The biaxial strain in the (0001) plane is sought at which the maximum zone-centre phonon frequency without LO shift of Nb2CN (P-3m1) comes to 728.54 cm⁻¹, within 1.00 cm⁻¹. The maximum zone-centre phonon frequency without LO shift is calculated with PBEsol in VASP 6.6.1. Restriction: the setting is limited to -1, 0, +1 and +2 %.

The first run is at -1 % and gives 736.20 cm⁻¹. Since the first run already sat at an end of the range and came out too high, every remaining candidate lies on one side of it. Next: +1 %. Result: 720.05 cm⁻¹. The linear estimate is about -0.1 %, and the nearest setting available is 0 %. It gives 728.15 cm⁻¹. This is within the tolerance, and the search ends.